A beginner's guide to choosing among crystals that contain arsenic by mean nearest-neighbour distance

We want to find, among 12 crystals that contain arsenic, a crystal with a mean nearest-neighbour distance of 2.67 Å, allowing 0.02 Å either way. The mean nearest-neighbour distance is calculated for one candidate after another with MACE-MPA-0 in MACE. Each candidate's mean atomic mass is known in advance and appears in the table.

```
candidate       structure  mean atomic mass (u)
Ga6As3P2N            P3m1                    60
EuCd2SbAs            P3m1                   115
Li3InMo2As2O14        P-1                    32
GaInAs2             I-42d                    84
SrLa3As3S           P-6m2                    95
Ga3SbAs4             P3m1                    79
In2AsP              F-43m                    84
AlIn3As2N2           P3m1                    69
In5AsP4             I-4m2                    77
In6Sb3AsP2           P31m                    99
BaCoCuAs2           I-4m2                    82
AgAsS2               R-3m                    62
```

For crystals that contain arsenic, earlier results suggest that a higher mean atomic mass usually goes with a larger mean nearest-neighbour distance. This helps us decide which candidate to try. To begin, we take EuCd2SbAs, which gives 2.90 Å. Too high. The next candidate should have a lower mean atomic mass, so we take In6Sb3AsP2, at 99 u, and get 2.66 Å. This crystal matches the target closely enough, and the search is complete.